### Picking one of the sheets that contain antimony by its ionisation energy

Which of 11 sheets that contain antimony reaches an ionisation energy of 5.11 eV, within 0.08 eV? We compute candidates one by one using PBE0@PBE in GPAW 26.7.0. We take structures that were relaxed beforehand with PBE+D3(BJ), not with the method of these calculations.

For each candidate, the band gap is already known from earlier calculations. The table collects these values.

| candidate | form | band gap (eV) |
|---|---|---|
| BiSbTe2S | single layer | 1.772 |
| Sb2Se3 | 2 layers | 1.829 |
| BiSb3Te4Se2 | single layer | 1.602 |
| CdSbSe3 | single layer | 2.298 |
| Bi3SbTe6 | 2 layers | 1.272 |
| AgSbBr4 | 2 layers | 3.393 |
| BiSbTeSe2 | single layer | 1.992 |
| Sb2S3 | single layer | 2.444 |
| Bi5SbTe9 | 2 layers | 1.320 |
| SbAsTe2S | 3 layers | 1.187 |
| BiSbI6 | single layer | 3.606 |

The choice follows a trend from earlier results: in sheets that contain antimony, the band gap and ionisation energy mostly rise together, so a larger band gap points to a higher ionisation energy. First candidate: BiSbTeSe2. Its ionisation energy comes out at 6.16 eV. Above target, so a smaller band gap is next: SbAsTe2S (1.187 eV) gives 5.01 eV. We fit a straight line to the last two results and find a band gap of about 1.257 eV. Among the rest, Bi3SbTe6 (1.272 eV) is nearest. It gives 5.27 eV. The search stops here after three runs. The results so far and the search rule put the wanted band gap between 1.187 eV and 1.272 eV, but none of the untried candidates falls in that range. The closest result is 5.01 eV for SbAsTe2S.